At which thickness of a film with (11-20) faces does the mean nearest-neighbour distance of NbWCN (P3m1) come to 2.1187 Å, within 0.0020 Å? This question is addressed by PBE calculations performed with Quantum ESPRESSO. No settings other than 4.4, 5.9, 7.4 and 8.8 Å were included in the calculations.

The first calculation, at 4.4 Å, gives 2.0861 Å. Because the first run, performed at the limiting setting, fell short of the target, the search is confined to one side, and 5.9 Å is evaluated next, yielding 2.0933 Å. Although the last step approached the target, it fell short, so a run further on, at 8.8 Å, is made. This yields 2.1290 Å. The runs at 5.9 Å and 8.8 Å lie on either side of the target, so 7.4 Å is tried next and yields 2.1190 Å. As this matches 2.1187 Å within the tolerance, the procedure is complete after four runs.

The runs are tabulated below in the order in which they were made.

| thickness (Å) | mean nearest-neighbour distance (Å) |
|---|---|
| 4.4 | 2.0861 |
| 5.9 | 2.0933 |
| 8.8 | 2.1290 |
| 7.4 | 2.1190 |